My aim was to find the biaxial strain in its plane for which the mean nearest-neighbour distance of SnPbO2 (single layer) comes to 2.289 Å with an accuracy of 0.002 Å. I did this with PBE in GPAW 26.7.0. I could only run the calculations at 0, +1, +2 and +4 %.

The first calculation was at 0 %, and the result was 2.283 Å. The value so far was too low. Since stretching a crystal usually moves its atoms apart, I moved to +1 %, which gave 2.293 Å. My search ended without a suitable setting. The target of 2.289 Å falls between the results of 0 % and +1 %, and since these are neighbours, there is nothing in between to try. The closest result is 2.293 Å, for +1 %. Interpolating linearly, I would expect the target at about +0.6 %.